Which thickness of a film with (11-20) faces brings GeTe (R3m) to the desired surface energy

Using PET-MAD-S 1.6 in UPET 0.3.1, I searched for the thickness of a film with (11-20) faces at which the surface energy of GeTe (R3m) equals 0.343 J/m², within a tolerance of 0.006 J/m². Only the settings 4.2, 8.4, 12.7 and 16.9 Å can be run, and no values in between.

The starting point was 8.4 Å, where the result was 0.271 J/m².
This value is too low. As one run does not show which way to go, I tried 4.2 Å next, which gave 0.210 J/m².
The value moved the wrong way. Going instead to 12.7 Å, on the opposite side, gave 0.308 J/m².
Since the last step helped but did not go far enough, I continued to 16.9 Å, which gave 0.339 J/m².
With this result the target is met within the tolerance, after four runs.